Calculations with PySCF 2.15.1, using PBE, are employed to determine the biaxial strain in the (0001) plane at which the band gap of Al3In2As5 (R3m) equals 0.70 eV to within 0.01 eV. The geometries used here are those obtained from an earlier relaxation with LDA. Calculations are, however, available only at 0, +1, +2 and +3 %, so the answer must be drawn from these settings alone.

We begin at 0 %, which gives 0.76 eV. +1 % is taken next, because the first run, made at the outermost setting, returned a value that was too high and so left only one direction open. The value at +1 % is 0.74 eV. A linear estimate from the last two points places the target near +3.0 %, so the next run is at +3 %, the closest setting available. It gives 0.65 eV. Taking the last two results to lie on a straight line gives an estimate of about +1.9 %, and the run is made at the nearest available setting, +2 %. It gives 0.70 eV. With the target met to within the tolerance, nothing further is required.